## The pressure at which HfSi (NiAs type) reaches a given lattice parameter a

At which pressure does the lattice parameter a of HfSi (NiAs type) reach 3.6859 Å, within 0.0040 Å? Calculations with PET-OMat-S in UPET answer this. For this question the available settings are 0, 1.5, 3, 4.5 and 6 GPa, and the answer must be drawn from among them.

A first calculation at 4.5 GPa yields 3.6650 Å.

It helps here to recall that pressure usually shortens the lattice parameters. The value obtained so far is too low, so the next run uses 3 GPa, on the side this indicates, and yields 3.6847 Å.

That is within the tolerance, and the search stops here.